For Si3N4 (P6_3/m), we search for the share of Si replaced by Pb that gives a maximum gap near the Fermi level of 3.066 eV, within 0.100 eV. Each run uses HSE06 in the unnamed code. We pick the answer from 0, 4.17, 8.33 and 16.67 %, because those are the only settings we can run.

At 8.33 %, the first calculation yields 4.113 eV. Since the value is too high and one point gives no direction, we add a run at 4.17 %, which yields 4.265 eV.

We move away from the target, so the next run goes the other way, to 16.67 %, and yields 3.119 eV. With this result inside the tolerance, the search is complete.